This search looks for the share of S replaced by Se at which the formation energy of PtS (P4_2/m) equals -0.3753 eV/atom within 0.0070 eV/atom. Each run is an r2SCAN calculation in VASP 6.6.1. In this workflow I am limited to the settings 0, 12.5, 50, 75 and 100 %.

The first run, at 0 %, gives -0.5112 eV/atom.

Because the first run, at the end of the range, gave a value that was too low, I could only move in one direction. I chose 50 % and obtained -0.4125 eV/atom.

A linear estimate from the last two runs puts the target near 69 %, so I run at 75 %, the closest setting available. It gives -0.4061 eV/atom.

The last step went the right way but not far enough, so I run further on at 100 %. It gives -0.3768 eV/atom.

That is within the tolerance, so the search stops here.